Looking through crystals that contain gallium for a given band gap

The question is which of 12 crystals that contain gallium has a band gap of 1.112 eV, within 0.080 eV. The band gap is calculated for one candidate at a time with revPBE in FLEUR MaX-R8.1. Structural relaxation was done beforehand with PBEsol. Here is the mean atomic mass of each candidate, known beforehand.

```
candidate,mean atomic mass (u)
Ga3AlN4 (P3m1),37
GaN (wurtzite),42
GaAu3 (Cu3Au type),165
Ga2AsN (P3m1),57
GaInP2 (P-4m2),62
Ti4AlGaC2 (P-6m2),39
InGaZnO4 (R3m),45
Al2GaAs3 (P3m1),58
Ga3InN4 (P3m1),48
AlGaIn2Sb4 (I-4),102
GaIn3S4 (Cmmm),68
GaAgAu2 (F-43m),143
```

The choice is guided by earlier results for crystals that contain gallium. In these, crystals with a higher mean atomic mass mostly have a smaller band gap.

1. The first candidate is GaAgAu2, and its band gap comes out as 0.000 eV.
2. Below target. The next choice is AlGaIn2Sb4, with a lower mean atomic mass of 102 u, giving 0.287 eV.
3. The value falls short, so I move to GaInP2, where the mean atomic mass is lower (62 u). It gives 1.089 eV.

This is the crystal that was looked for, so the search ends here.